The search runs over 9 crystals that contain scandium. The target c-axis Drude plasma energy is 2.6 eV, within 0.2 eV. One candidate at a time gets an r2SCAN calculation in the unnamed plane-wave code. From earlier calculations, we already know the Fermi velocity of each candidate. Here they are.

```
candidate  structure  mean Fermi velocity (×10⁵ m/s)
Sc2SeS          R-3m                           4.110
Sc2AlGa       P4/mmm                           4.301
Sc2AsS          R-3m                           6.306
ScCu3         I4/mmm                           5.423
ScHfN2          R-3m                           8.804
Sc2GeS          R-3m                           5.159
Sc2ZnGa       P4/mmm                           3.852
ScP2          P6/mmm                           8.771
ScC2          P6/mmm                           6.770
```

Among crystals that contain scandium, earlier results link the two properties. A higher Fermi velocity mostly comes with a higher c-axis Drude plasma energy. That guides the next choice.

The search begins with ScP2. Its c-axis Drude plasma energy is 4.9 eV. The value is above the target. Next comes a crystal with a lower Fermi velocity: Sc2AsS, at 6.306 ×10⁵ m/s. Its result is 5.1 eV. The result for Sc2AsS moved away from the target. That goes against the rule of thumb. So the Fermi velocity is not all that matters. To bring the value down I chose Sc2SeS, with a lower Fermi velocity (4.110 ×10⁵ m/s). It gives 2.5 eV. That is close enough to the target. This crystal is the one, and it took three runs to find.